I want the strain along [001] under uniaxial stress at which Cd5Te2SeS2 (I-4m2) has a minimum direct gap of 0.435 eV, to within 0.007 eV. The runs are PBE calculations in VASP. The settings available to me are -2.4, -1.2, 0, +1.2 and +2.4 %, and no others.

The first setting I try is 0 %. Result: 0.399 eV. This falls short of the target. I do not yet know the direction, so the second run is at -2.4 %. Result: 0.467 eV. Drawing a straight line through the last two results, I expect the target near -1.3 %. I run the closest setting, -1.2 %, and get 0.433 eV. This is close enough to 0.435 eV, and the search ends.